Finding the biaxial strain in the (001) plane that gives Cu2HgSnSe4 (I-4) a set mean nearest-neighbour distance

We want the biaxial strain in the (001) plane at which the mean nearest-neighbour distance of Cu2HgSnSe4 (I-4) reaches 2.4910 Å, within 0.0007 Å. SevenNet-l3i5 calculations in SevenNet answer this. Only a fixed set of settings is available: -2, -1, 0, +1 and +2 %.

We begin with +2 %. This gives 2.4984 Å.

Here stretching a crystal usually moves its atoms apart. Our result is too high, so 0 % is the sensible next step. It yields 2.4910 Å. We are within the tolerance now, and the search stops after two runs.